Calculations with PBEsol in VASP are used to find at which biaxial strain in the (0001) plane the mean nearest-neighbour distance of AlGa3Sb3As (R3m) comes to 2.6022 Å, within 0.0020 Å. Runs are possible only at -1.5, 0, +1.5 and +3 %.

We start at +1.5 %. The result is 2.5920 Å.
The last result is too low, and stretching a crystal usually moves its atoms apart. The next setting is +3 %. It yields 2.6013 Å.
The target is met within the tolerance, and the search is complete.